Which share of Si replaced by Sn gives Mg2Si (antifluorite) a Young's modulus of 111 GPa? A deviation of up to 2 GPa is accepted. The Young's modulus is calculated with PBEsol in VASP. Calculations can be done for 0, 25, 50 and 75 % and for no other setting.

The first setting tried is 25 %. It yields 94 GPa. That is too low. One run does not show which way to go, so we try 50 %. This gives 83 GPa.

That step made the result worse. Going the other way, to 0 %, gives 110 GPa. This meets the target, 111 GPa, within the tolerance. The search took three runs.